**SiC (R3m): setting the uniaxial stress through the choice of strain along [1-100] under uniaxial stress**

Which strain along [1-100] under uniaxial stress brings the uniaxial stress of SiC (R3m) to 14.2 GPa, within 1.0 GPa? Calculations with HSE06 in the unnamed code can answer this. It should be said that the calculations are restricted to -3, -1.5, +1.5 and +3 %.

At +1.5 %, the calculation gives 7.3 GPa. At this point the result is too low. It is known that more stretching needs more tensile stress, so the search moves to +3 %. This gives 14.4 GPa. The target is met at +3 %, where the calculation gives 14.4 GPa. In total, two runs were made.